## Selecting from crystals of space group F-43m that contain tin by lattice parameter a

One candidate at a time, calculations with PBE in SIESTA determine the lattice parameter a until one of 11 crystals of space group F-43m that contain tin gives 6.3832 Å within 0.0900 Å.

For every candidate, the mean atomic mass is already known and appears in the table.

```
candidate	mean atomic mass (u)
NiCuAgSn	87
BaHfTiSnO6	58
Mg4SiSnO8	27
MgAu4Sn	155
NiCu2Sn	76
SnSiO4	35
MgCu4Sn	66
MgAg4Sn	96
BaZrSnPbO6	65
NiCuAuSn	109
HfZn4SnO8	49
```

The search relies on a trend from earlier results for crystals of space group F-43m that contain tin: where the mean atomic mass is higher, the lattice parameter a is mostly smaller.

1. Mg4SiSnO8 comes first and gives 8.4872 Å.
2. Since the value lies above the target, the search picks NiCuAuSn, whose mean atomic mass of 109 u is higher. It gives 6.3322 Å.

The crystal therefore fits the target, which ends the search.